## Tuning the effective hole mass of K3NaTe2O6 (P-3) by biaxial strain in the (0001) plane

Looking for the biaxial strain in the (0001) plane that gives K3NaTe2O6 (P-3) an effective hole mass of 1.940 mₑ (within 0.010 mₑ). Using PBEsol in VASP. We can compute at -3.6, -2.4, -1.2 and 0 % and at no other settings.

Started at -3.6 %. Result: 2.176 mₑ. The first run used the setting at one end of the range. Its value was too high. Only settings on one side are left, so -2.4 % is next. It gives 2.061 mₑ. A line through the last two points hits the target near -1.1 %. Closest option is -1.2 %. Got 1.987 mₑ. From a straight line through the last two results: about -0.4 %. Nearest setting, 0 %, gives 1.942 mₑ. This meets the target of 1.940 mₑ. Done after four runs.